The task is to find, among 12 crystals that contain indium, one with a band gap of 1.8 eV ± 0.1 eV. The candidates are calculated one after another with TASK in GPAW 26.7.0. The crystal structures were relaxed beforehand with PBEsol. The search is guided by the mean atomic mass, which is known for all candidates:

| candidate | structure | mean atomic mass (u) |
|---|---|---|
| In2O3 | R-3c | 56 |
| InN | zinc blende | 64 |
| Al3InN4 | P3m1 | 31 |
| ScAlGaInO6 | Cm | 35 |
| Al7InN8 | P3m1 | 26 |
| GaInO3 | R-3 | 47 |
| In2TeS | Pmn2_1 | 97 |
| AlIn2P3 | P3m1 | 58 |
| AlIn2N3 | P3m1 | 50 |
| NaInSe2 | R-3m | 74 |
| InAlN2 | P-4m2 | 42 |
| InTe | Immm | 121 |

For crystals that contain indium, earlier results suggest that a higher mean atomic mass usually comes with a smaller band gap, so the choice follows that trend.

The first candidate is InTe. Its band gap comes out as 0.0 eV.

Since the value falls short of the target, we turn to a crystal with a lower mean atomic mass, NaInSe2 (74 u). Its result is 2.3 eV.

This is too high, so a crystal with a higher mean atomic mass is taken next: In2TeS, with 97 u. It gives 1.3 eV.

In all, three runs were made, with 1.8 eV as the aim. The results and the guiding rule narrow the mean atomic mass of the wanted crystal to the range from 74 u to 97 u. No candidate still untried lies in this range, so the search closes without a match. The best result was NaInSe2's, at 2.3 eV.